This search looked for the biaxial strain in the (11-20) plane that brought the minimum direct gap of YGaN2 (P3m1) to 0.95 eV, within 0.01 eV, using PBEsol calculations in VASP. No runs were possible at settings other than -2.25, -1.5, -0.75 and 0 %.

A first run was made at 0 %, giving 1.13 eV. The value from the first run, made at the edge of the available settings, was too high. This left settings on one side only. -1.5 % came next and gave 1.02 eV.

A linear estimate from the last two runs put the target at about -2.45 %, so the next run was at -2.25 %, the closest setting available. It gave 0.96 eV. Since this lay within the tolerance, the search was complete.